The task was to identify, among 9 crystals of space group P3m1 that contain carbon, a crystal with an elastic constant C12 of 47 GPa ± 4 GPa. I calculated candidates one by one using PET-MAD-S 1.6 in UPET 0.3.1.

From earlier calculations I already have the formation energy for every candidate, as shown in the following table.

| candidate | formation energy (eV/atom) |
|---|---|
| HfNbCN | −1.254 |
| Nb2V2CN3 | −0.971 |
| Si2Ge2SnC | 0.243 |
| Ti2GeSnC2 | 0.116 |
| Ge3C | 0.560 |
| TiNbCN | −0.914 |
| ZrNbCN | −1.237 |
| Ge2SnPb5C4 | 1.036 |
| Ta3NbC2 | −0.696 |

Earlier results for crystals of space group P3m1 that contain carbon show that those with a higher formation energy mostly have a lower elastic constant C12. I use this to guide the choice.

I began with Ta3NbC2, whose elastic constant C12 I calculated as 139 GPa. To bring the value down, I picked Ge2SnPb5C4, with a higher formation energy (1.036 eV/atom), and got 32 GPa. By a linear estimate from the last two results, the target corresponds to a formation energy near 0.793 eV/atom. The closest candidate left is Ge3C, at 0.560 eV/atom. It gave 49 GPa. With this result inside the tolerance, I have found the crystal, after three runs.